The minimum direct gap of SnO2 (rutile) depends on the biaxial strain in the (100) plane. The aim is a value of 2.891 eV, within 0.020 eV. The runs use TASK in GPAW. Atomic positions and cells were relaxed beforehand with HSE06. Calculations are available only at -2.25, -1.5, -0.75 and 0 %.

The first run is at 0 %. It gives 2.759 eV. The first run used an extreme setting. Its value was too low. Only settings on one side remain. The next run uses −1.5 %. It gives 2.949 eV.

The last two runs define a straight line. It meets the target at about −1.04 %. The next run is at −0.75 %, the nearest available setting, and gives 2.852 eV. No setting meets the tolerance. The target of 2.891 eV falls between the results for −1.5 % and −0.75 %. These two settings are neighbours. −0.75 % comes closest, at 2.852 eV. Linear interpolation puts the target at about −1.05 %.

For reference, the following table gives every run in the order in which it was made.

| strain (%) | minimum direct gap (eV) |
|---|---|
| 0 | 2.759 |
| −1.5 | 2.949 |
| −0.75 | 2.852 |